Our goal is an effective electron mass of 0.37 mₑ, within 0.01 mₑ, among 10 crystals that contain silicon. We run GLLB-SC in GPAW on one candidate at a time. Before running these calculations, we relaxed all structures with PBEsol. From earlier calculations we already know the band gap of every candidate. The values are collected here:

| candidate | band gap (eV) |
|---|---|
| Si3Ge3N8 (Cc) | 5.2 |
| SiGe3O8 (Immm) | 4.3 |
| Si3N4 (P6_3/m) | 7.2 |
| Si3PbC4 (Amm2) | 1.5 |
| Si8GeSnC10 (Pm) | 2.0 |
| Li2CdSiSe4 (I-4) | 4.2 |
| ZrSi2C3 (P6_3mc) | 1.5 |
| Si5PbN8 (F-43m) | 3.6 |
| HfSiO4 (F-43m) | 9.6 |
| Si2Ge3Sn (C222_1) | 0.8 |

For crystals that contain silicon, earlier results suggest that the band gap and the effective electron mass rise together: a larger band gap mostly means a larger effective electron mass. The choice of candidate follows this rule. The first candidate is Si3PbC4, and its effective electron mass comes out as 0.32 mₑ. To bring the result up, we choose Si8GeSnC10, whose band gap of 2.0 eV is larger. Its result is 0.34 mₑ. Too low. We pick Si5PbN8, whose band gap is larger at 3.6 eV, and obtain 0.24 mₑ. The result for Si5PbN8 breaks the rule of thumb, a reminder that the band gap is not the only factor. The search continues. We are below the target. The next crystal, Si3Ge3N8, has a larger band gap (5.2 eV) and gives 0.37 mₑ. This crystal meets the target of 0.37 mₑ within the tolerance, so we stop after four runs.